Band gap of BP (wurtzite) as a function of thickness of a film with (10-10) faces

Sought: the thickness of a film with (10-10) faces that gives BP (wurtzite) a band gap of 0.67 eV, within 0.01 eV. All runs were made with r2SCAN in VASP. No settings other than 8.3, 11, 13.8 and 16.5 Å were considered in the calculations.

The first run, at 16.5 Å, gives 0.63 eV.
A value that was too low was obtained in the first run, which used one of the two extreme settings. The remaining candidates all lay on one side, and 13.8 Å was taken next. The result was 0.67 eV.
The target 0.67 eV is thereby reached within the tolerance, and no further runs were made.